Question: at which pressure does the mean nearest-neighbour distance of Na3Ag2 (P4/mmm) reach 3.05 Å, within 0.01 Å? We answer this with PBEsol calculations in VASP. Runs can be done at 0, 1, 2 and 4 GPa and nowhere else. Any answer has to come from one of these settings.

Run 1 is at 0 GPa and gives 3.08 Å.

So far the result is too high. From physics, pressure usually brings the atoms closer together. The next setting is chosen on the side this points to. 1 GPa gives 3.05 Å.

This matches 3.05 Å within the tolerance. No further runs are needed.